Which of 9 crystals of space group Cm reaches a minimum direct gap of 0.438 eV, within 0.040 eV? We compute candidates one by one using r2SCAN in GPAW. Below, the table gives each candidate with its formation energy from earlier calculations.

```
candidate   formation energy (eV/atom)
AlIn5As6                         −0.43
AlIn5Sb6                         −0.25
Sc5AlInN7                        −1.69
AlIn4SbAs4                       −0.39
Cd2TeSe                          −0.64
Al3Ga5As8                        −0.52
Ga4As3P                          −0.47
AlIn5P6                          −0.44
Si7Sn9                            0.14
```

The choice follows a trend from earlier results: in crystals of space group Cm, the formation energy and minimum direct gap mostly move in opposite directions, so a higher formation energy points to a smaller minimum direct gap.

AlIn4SbAs4 goes first, with a minimum direct gap of 0.379 eV. Since the value is too low, we try AlIn5P6, which has a lower formation energy (−0.44 eV/atom). Result: 1.367 eV. We need a lower value and turn to AlIn5As6, with a higher formation energy of −0.43 eV/atom. It returns 0.413 eV. That matches 0.438 eV, and the search ends with this crystal after three runs.